The aim was a density of 6.62 g/cm³ for Nb2AlC (P6_3/mmc), with a tolerance of 0.02 g/cm³, reached by varying the pressure. All runs were done in the unnamed plane-wave code at the r2SCAN level. Runs were available for 0, 3, 6 and 12 GPa, and only for these.

The first run, at 0 GPa, gave 6.42 g/cm³. The result up to this point was too low, and pressure raises the density. The search accordingly moved to 3 GPa, where the value was 6.52 g/cm³. A straight line through the last two runs reached the target at about 6.0 GPa. The nearest available setting was 6 GPa, which gave 6.61 g/cm³. The result lay within the tolerance of the target, so no further runs were made.

All runs are collected in the table below, in the sequence in which they were performed.

```
pressure (GPa)  density (g/cm³)
0                          6.42
3                          6.52
6                          6.61
```